One of 15 crystals that contain copper with a longitudinal speed of sound of 3.828 km/s, within a tolerance of 0.100 km/s, is sought. The candidates are calculated in turn with MACE-MPA-0, using MACE 0.3.16. Values of the mean atomic mass, known beforehand for every candidate, are collected in the following table.

| candidate | structure | mean atomic mass (u) |
|---|---|---|
| Al2CuAg | P4/mmm | 56.3 |
| CoNiCu | C2 | 60.4 |
| CuPbTe2 | P4/mmm | 131.5 |
| Al3NiCu2 | P-3m1 | 44.5 |
| InCu9SnSb | P4mm | 77.3 |
| Co2NiCu3Ir2 | P1 | 94.0 |
| Al4CoCuO8 | F-43m | 25.6 |
| NbCuO3 | R-3c | 40.9 |
| CoCuTe4 | P2_1/c | 105.5 |
| Mg2CdCu3O6 | Cm | 37.3 |
| Al2CuRu | P4/mmm | 54.6 |
| Cu2SiGeAs2S2 | R3m | 55.2 |
| FeCu7 | Fm-3m | 62.6 |
| Ni3Cu4 | I4/mmm | 61.5 |
| Sr2CuTeO6 | Fm-3m | 46.2 |

The selection makes use of the observation, from earlier results for crystals that contain copper, that a higher mean atomic mass is mostly accompanied by a lower longitudinal speed of sound.

The first candidate is NbCuO3, for which a longitudinal speed of sound of 6.798 km/s is obtained. A crystal with a higher mean atomic mass is needed because the last value is too high. The choice falls on CoCuTe4 (mean atomic mass 105.5 u), which gives 3.861 km/s. Since this value lies within the tolerance, the crystal is identified as the one that was sought, two runs having been made in all.